**Crystals that contain indium screened for band gap**

Which of 13 crystals that contain indium has a band gap of 0.856 eV within 0.070 eV? Candidates are calculated one after the other with PBEsol in VASP 6.6.1. Geometry relaxation had been carried out with PBE and was not repeated here. Candidates and their known mean atomic masses:

| candidate | mean atomic mass (u) |
|---|---|
| Zr2InSe3 (P-3m1) | 89.03 |
| InAlN2 (P3m1) | 42.45 |
| LiInTe2 (I-42d) | 94.24 |
| Al2In2CoAu (R-3m) | 89.92 |
| ZnAlInO4 (R3m) | 38.74 |
| GaIn2As2N (Imm2) | 77.20 |
| AlGa4In3Sb8 (Pm) | 101.53 |
| LaInCu2O4 (C2/m) | 55.60 |
| AlGaIn2N4 (Cm) | 47.80 |
| InSn (Cmme) | 116.76 |
| In2CoAu (Cmmm) | 121.39 |
| Sc2AlGaInN5 (Cm) | 37.15 |
| InCuGeS4 (I-4) | 54.18 |

Earlier results for crystals that contain indium show that those with a higher mean atomic mass mostly have a smaller band gap. This guides the choice of candidates.

Zr2InSe3 is calculated first and gives 0.000 eV. Too low. Moving to a lower mean atomic mass, the next run is AlGaIn2N4 (mean atomic mass 47.80 u), with a result of 0.689 eV. The linear estimate is a mean atomic mass of about 37.81 u. Among the candidates not yet calculated, Sc2AlGaInN5 is closest with 37.15 u. It gives 1.666 eV. A linear estimate from the last two results gives a mean atomic mass of roughly 45.98 u. The closest remaining candidate is InAlN2 (42.45 u), with a result of 0.846 eV. This crystal is the one sought, and the search ends.